### Shear strain between [100] and [001] required for a target mean nearest-neighbour distance in Pb6Te5Se (P2/m)

The question considered is which shear strain between [100] and [001] brings the mean nearest-neighbour distance of Pb6Te5Se (P2/m) to 3.11 Å, with a tolerance of 0.01 Å. It is answered by PBEsol calculations in VASP 6.6.1. The search is restricted to the computed settings, namely 0, +1.5, +3 and +4.5 %.

The first run, at 0 %, gives 3.16 Å. The search began at the end of the range of settings. That result exceeded the target, which leaves settings in only one direction. Accordingly, +1.5 % followed, with a result of 3.15 Å. The direction was correct, but the target was not yet reached. At +3 %, the result is 3.13 Å. From the last two points, a linear estimate puts the target at roughly +4.5 %. The nearest setting is +4.5 %, where the result is 3.11 Å. The search therefore ends, having required four runs in total.